## Volume per atom of Zn2GeSnO6 (R3) as a function of strain along [0001] under uniaxial stress

The strain along [0001] under uniaxial stress at which Zn2GeSnO6 (R3) attains a volume per atom of 10.772 Å³, within 0.010 Å³, is sought through calculations with MACE-MPA-0+D3(BJ) in MACE 0.3.16. Values exist only at -1.5, 0, +1.5 and +3 %, with no intermediate settings.

A first calculation at +1.5 % yields 10.693 Å³.

With the current value too low, the search moves to +3 %, because stretching a crystal usually gives it more volume. This setting gives 10.772 Å³.

The result matches the target of 10.772 Å³ within the tolerance, so the search ends after two runs.